We want to find the strain along [0001] under uniaxial stress at which BaTiB2O6 (R-3) has a band gap of 4.89 eV, give or take 0.01 eV. To get there, we run GLLB-SC in GPAW. The structures themselves were relaxed beforehand with PBEsol. We can only run it at 0, +1, +2 and +3 %, so those are the settings to pick from.

The first run, at 0 %, gives 4.87 eV. Too low on the first try, and that was at the end of the range, so there is nothing further in that direction. We go to +1 %, which comes out at 4.90 eV.

That lands inside the tolerance around the target of 4.89 eV, so we stop. Interpolated between the runs, the setting for exactly 4.89 eV would be around +0.67 %.